# Setting the volume per atom of CrSi2 (P6_422) by adjusting the biaxial strain in the (0001) plane

This search targets a volume per atom of 11.616 Å³ (within 0.020 Å³) for CrSi2 (P6_422) by varying the biaxial strain in the (0001) plane. All runs use PBE in VASP 6.6.1. For this question I was limited to -2.25, -1.5, -0.75 and 0 %.

A first calculation at 0 % results in 11.876 Å³. At this point my result was too high. It is known that stretching a crystal usually gives it more volume, so the next setting I chose was -1.5 %, and it yielded 11.614 Å³. This matches the target of 11.616 Å³ within the tolerance, so I stopped the search after two runs.